This entry searches for the biaxial strain in the (0001) plane at which AlGaO3 (R-3) has a band gap of 4.427 eV, within 0.050 eV. All runs use PBEsol in VASP 6.6.1. Runs are available only at -3, -1.5, 0, +1.5 and +3 %.

Starting at 0 % gives 4.031 eV.
The value is below the target. With one run the direction is not known, so the second run is at −3 %. Result: 4.445 eV.
This is within the tolerance. The search ends.